### Adjustment of number of layers to reach a prescribed electron affinity for GaSe (P6_3mc)

Sought is the number of layers at which GaSe (P6_3mc) has an electron affinity of 4.334 eV, within 0.020 eV. Calculations with rev-vdW-DF2 in VASP 6.6.1 are used. Results can be obtained at 1, 2, 3 and 4 layers and at no intermediate or additional settings.

Starting at 1 layer, the result is 4.121 eV. With the end of the range already tried and found too low, the remaining settings all lay on one side. Of these, 2 layers was chosen next. It gave 4.324 eV. The target of 4.334 eV is thus met within the tolerance, and the search is concluded after two runs.